The search covers 10 crystals of the CsCl type, looking for a density of 13.8 g/cm³ with a tolerance of 0.4 g/cm³. Each candidate is calculated separately with r2SCAN+rVV10 in VASP. The search can draw on the mean atomic mass, which is known for every candidate:

```
candidate,mean atomic mass (u)
TaPt,188.0
ScCd,78.7
CoNi,58.8
CoPd,82.7
CoPt,127.0
MgSc,34.6
AlNi,42.8
CsBr,106.4
CdAu,154.7
TiRh,75.4
```

Within crystals of the CsCl type, those with a higher mean atomic mass have mostly shown a higher density in earlier results, and the selection follows this rule.

1. For TiRh, the first candidate, the result is 8.5 g/cm³.
2. The next candidate, CsBr, has a higher mean atomic mass of 106.4 u, chosen because the last result was too low. Its result is 4.5 g/cm³.
3. Contrary to the rule of thumb, CsBr takes the value further from the target, which shows that the mean atomic mass alone does not decide it. The search goes on. With the result below the target, the search moves to a higher mean atomic mass and takes TaPt (188.0 u), which gives 18.6 g/cm³.
4. Joining the last two points by a straight line gives about 160.2 u as the mean atomic mass for the target. Among those left, CdAu at 154.7 u is nearest, with a result of 13.8 g/cm³.

With this result the crystal sought is found, and no further candidates are examined.